We determine the pressure for which the lattice parameter a of Ga (Cmce) comes to 4.57 Å, within 0.01 Å, by a sequence of calculations with PBE in VASP. At settings other than 0, 2, 4 and 8 GPa, no runs could be done.

A first run is made at 4 GPa. It gives 4.47 Å. It is known that pressure usually shortens the lattice parameters. With the current value too low, the search therefore moves to 0 GPa, where the result is 4.57 Å. Since this value satisfies the tolerance, the search terminates after two runs.